# A target surface energy among films with (11-20) faces

The aim is to find, among 11 films with (11-20) faces, one with a surface energy of 0.4 J/m², to within 0.1 J/m². The surface energy is calculated with r2SCAN in VASP, one candidate at a time. Below is the mean nearest-neighbour distance of each candidate, taken from earlier calculations.

| candidate | crystal structure | film | mean nearest-neighbour distance (Å) |
|---|---|---|---|
| PbS(11-20) | P6_3mc | 4.1 Å | 2.68 |
| B5Sb2AsP2(11-20) | R3m | 6.9 Å | 2.01 |
| AlGa2Sb3(11-20) | P3m1 | 4.4 Å | 2.61 |
| LiBC(11-20) | P6_3/mmc | 5.5 Å | 1.70 |
| TaAlSiC(11-20) | R3m | 9.1 Å | 2.15 |
| HgCdTe2(11-20) | P3m1 | 4.6 Å | 2.75 |
| Sc3AlN4(11-20) | R-3m | 6.2 Å | 2.00 |
| Ba2PCl(11-20) | R-3m | 9.2 Å | 3.07 |
| CaSi2(11-20) | R-3m | 3.9 Å | 2.51 |
| CrCuS2(11-20) | R3m | 3.5 Å | 2.22 |
| CdSiSbN(11-20) | P3m1 | 7.8 Å | 2.02 |

Earlier results for films with (11-20) faces show that those with a larger mean nearest-neighbour distance mostly have a lower surface energy, which guides the choice.

Candidate one is PbS(11-20): 0.2 J/m². The last result is too low, so a crystal with a smaller mean nearest-neighbour distance comes next: AlGa2Sb3(11-20), at 2.61 Å. It gives 0.5 J/m². That matches the target of 0.4 J/m² within the tolerance, so this is the crystal looked for, found after two runs.